Which of the crystals that contain calcium has the desired formation energy?

Which of the 14 crystals that contain calcium has a formation energy within 0.090 eV/atom of −1.255 eV/atom? I calculated the candidates in turn with RPBE, using SIESTA 5.4.2.

Earlier calculations provide the mean nearest-neighbour distance for every candidate, as shown in the following table.

| candidate | mean nearest-neighbour distance (Å) |
|---|---|
| CaHg5 (P6/mmm) | 3.05 |
| CaY6Ag (P-6m2) | 3.54 |
| CaPdCl6 (R-3) | 2.44 |
| Ca2ScAuO4 (P4/mmm) | 2.26 |
| CaSi (Cmcm) | 2.79 |
| CaPdBr6 (R-3) | 2.60 |
| CaNiPCl (I-4m2) | 2.53 |
| CaCrO4 (I4_1/amd) | 1.80 |
| CaLiZn2 (F-43m) | 2.91 |
| Ca2CrWO8 (I-4m2) | 1.85 |
| CaPdF6 (R-3) | 2.00 |
| Ca2AlAuO4 (P4/mmm) | 2.20 |
| CaN2 (I4/mmm) | 1.65 |
| Ca2InAuO4 (P4/mmm) | 2.30 |

As a guide, earlier results for crystals that contain calcium suggest that a larger mean nearest-neighbour distance usually goes with a higher formation energy, and candidates are chosen on that basis.

The first candidate is CaCrO4, with a calculated formation energy of −2.478 eV/atom.

Since the result is below the target, I chose a crystal with a larger mean nearest-neighbour distance, namely CaNiPCl (2.53 Å), which gave −0.702 eV/atom.

A linear estimate from the last two points places the target near a mean nearest-neighbour distance of 2.30 Å. The closest remaining candidate is Ca2InAuO4, at 2.30 Å, which yielded −1.534 eV/atom.

Draw a straight line through the last two points. It reaches the target at a mean nearest-neighbour distance of roughly 2.38 Å. CaPdCl6, at 2.44 Å, is the closest match left. It gives −1.242 eV/atom.

This crystal is accordingly the one that was being looked for, and no further candidates need to be examined.